# The biaxial strain in the (001) plane at which MgF2 (rutile) reaches a given minimum optical phonon frequency

This part of the data set asks at which biaxial strain in the (001) plane the minimum optical phonon frequency of MgF2 (rutile) reaches 50.93 cm⁻¹, within 2.00 cm⁻¹. The answer comes from calculations with PBEsol in GPAW. The data set contains runs for -3, -2, -1 and 0 %, and for no other settings.

The first setting tried is 0 %, and the result is 76.05 cm⁻¹.

The first run used a setting at one end of the available range, and its value came out too high. Only settings on one side of it remain, so the next run uses −2 %. It gives 58.47 cm⁻¹.

Drawing a straight line through the last two results puts the target near −2.9 %. The closest setting that can be used is −3 %, and it gives 46.14 cm⁻¹.

The search ends without a match. Of the available settings, −3 % and −2 % are neighbours, and their results fall on either side of 50.93 cm⁻¹. Neither lies within the tolerance. The nearer one is −3 %, at 46.14 cm⁻¹. Interpolating linearly between them gives about −2.6 % for the target.